The aim here is to find the biaxial strain in the (001) plane at which Mg2ZnCdS4 (I-42m) has a band gap of 2.215 eV, to within 0.008 eV. The runs were done with PBE in Quantum ESPRESSO 7.5. Bear in mind that we can only look at -2.4, -1.2, 0, +1.2 and +2.4 %, since those are the settings for which runs can be done here.

The search begins at 0 %, which gives 2.268 eV. The result lies above the target. To learn which way to move, a second run was made at −1.2 %, and it gives 2.277 eV. Since the value moved away from the target, the next run was made at +2.4 %, on the other side. The result is 2.129 eV. The target lies between the results at 0 % and +2.4 %, so the next run is at +1.2 %, between the two. It gives 2.218 eV. That meets the target within the tolerance, which ends the search after four runs.